Which biaxial strain in the (001) plane brings the density of Co4NiPd3 (Amm2) to 10.79 g/cm³? We accept results within 0.01 g/cm³. Each run is done with VASP 6.6.1 at the PBEsol level. Runs are only possible at -3, -2, -1 and 0 %.

Starting point: −1 %. This gives 10.62 g/cm³. The last result is too low. The relevant physics is that stretching a crystal usually lowers its density. −2 % lies on the side this suggests. Its result is 10.72 g/cm³.

A straight line through the last two points hits the target near −2.7 %. Running at −3 %, the closest setting, gives 10.79 g/cm³. That is close enough to 10.79 g/cm³. We stop after three runs.